This section searches 10 crystals of space group C2 for a formation energy of −1.5900 eV/atom ± 0.0700 eV/atom. Calculations use PBEsol in VASP, one candidate at a time. Table: mean nearest-neighbour distance per candidate, from earlier calculations.

| candidate | mean nearest-neighbour distance (Å) |
|---|---|
| Ge4SnPb5C2 | 2.51 |
| LiNb2AgN3F3 | 1.94 |
| WSnS5 | 2.29 |
| Ga4Te3Se3 | 2.49 |
| K6HS2Cl | 2.84 |
| ZrTiSi3Ge | 2.61 |
| HfSiGeSnO8 | 1.73 |
| Ti2VCN2 | 2.05 |
| MgGe3O7 | 1.79 |
| Sc2B3N5 | 1.61 |

The choice of the next candidate follows a trend seen in earlier results for crystals of space group C2: a larger mean nearest-neighbour distance mostly comes with a higher formation energy. HfSiGeSnO8 is calculated first. Result: −2.3046 eV/atom. This is too low, so a crystal with a larger mean nearest-neighbour distance is next: Ti2VCN2, with 2.05 Å. It gives −1.4334 eV/atom. Fitting a straight line to the last two points gives a mean nearest-neighbour distance of about 1.99 Å. LiNb2AgN3F3, at 1.94 Å, is the nearest match left. It yields −1.5902 eV/atom. This crystal is the one that was looked for.